## Finding the right pressure for a target volume per atom in TaBe2 (cubic Laves)

Using r2SCAN in the unnamed code, I looked for the pressure at which the volume per atom of TaBe2 (cubic Laves) equals 11.466 Å³ to within 0.030 Å³. The settings available to me were limited to 0, 3, 6, 9 and 12 GPa.

I started at 3 GPa and got 11.294 Å³. So far the value was too low. It is well established that pressure lowers the volume per atom, so the next setting to try was 0 GPa, and it gave 11.485 Å³. That is close enough to the target of 11.466 Å³, so the search ends after two runs.